In this exercise we look among 10 crystals that contain indium for one with a formation energy of -2.56 eV/atom, within 0.07 eV/atom. The formation energy is calculated for one candidate at a time with PBE in the unnamed code. The table below lists the mean nearest-neighbour distance of every candidate, taken from earlier calculations.

| candidate | mean nearest-neighbour distance (Å) |
|---|---|
| CaInAs (P-62m) | 3.0504 |
| Sc2GaInO6 (Cm) | 1.9958 |
| YAlInN3 (P-3m1) | 2.2622 |
| Sc3In2N5 (R-3m) | 2.2762 |
| Y2In8Co (P4/mmm) | 3.0124 |
| GaInAsN (Cm) | 2.1911 |
| YScInN3 (P3m1) | 2.3302 |
| NaInSnO4 (Pmc2_1) | 2.1351 |
| Sc5InN6 (P2/m) | 2.2461 |
| In2PN (P-4m2) | 2.3258 |

Earlier results for crystals that contain indium show that those with a larger mean nearest-neighbour distance mostly have a higher formation energy, and we use this to guide the choice of candidates.

The calculation for In2PN, our first candidate, yields 0.09 eV/atom. The result lies above the target. Following the rule of thumb, we pick a crystal whose mean nearest-neighbour distance is smaller, namely Sc2GaInO6 (1.9958 Å), and obtain -2.51 eV/atom. With this result the search is over, because this crystal is the one being sought.